Of 10 crystals that contain palladium, I want the one whose maximum atomic spin moment is 3.0 μB, within 0.1 μB. Calculations with PBEsol in FLEUR are done for one candidate at a time. These calculations start from structures relaxed earlier with PBE. The density of states near the Fermi level of each candidate is known from earlier calculations and is listed below.

| candidate | structure | DOS within 0.2 eV of the Fermi level (states/eV per atom) |
|---|---|---|
| CoPd | R-3m | 1.162 |
| MnCoNiPd | Pmm2 | 0.788 |
| MnCoPd2 | Pmmm | 0.852 |
| CoNi2Pd | F-43m | 1.393 |
| Fe2CoNiPd2 | Amm2 | 0.804 |
| Co3Pd | P-6m2 | 1.045 |
| Ni3Pd2 | R-3m | 1.711 |
| Co2PdRuGe2 | P-6m2 | 1.303 |
| VPd3 | Cu3Au type | 1.208 |
| Co2Cu4PdPt | P4mm | 0.759 |

Among crystals that contain palladium, the density of states near the Fermi level and the maximum atomic spin moment have mostly moved in opposite directions in earlier results: where the density of states near the Fermi level is higher, the maximum atomic spin moment is usually smaller. The search uses this as a guide.

The first candidate is MnCoNiPd, and its maximum atomic spin moment comes out as 3.4 μB. Since the value is too high, a higher density of states near the Fermi level is needed. Fe2CoNiPd2 has 0.804 states/eV per atom and gives 3.0 μB. So this is the crystal that fits the target of 3.0 μB. The search ends after two runs.